Our question concerns TiC (rock salt): for which pressure is its bulk modulus equal to 291 GPa, within a tolerance of 2 GPa? We answer it by calculation, using VASP with PBEsol. In the present case, a calculation can be run at 0, 3, 6 and 12 GPa only.

Our starting point is 3 GPa, which gives 279 GPa. The result falls short of the target. With only one point, the right direction is unknown, so a second calculation follows at 12 GPa. It gives 313 GPa. The last two runs define a straight line, which crosses the target at approximately 6.2 GPa. At the nearest available setting, 6 GPa, we obtain 290 GPa. The result, 290 GPa at 6 GPa, is close enough to 291 GPa, and the search ends here after three runs.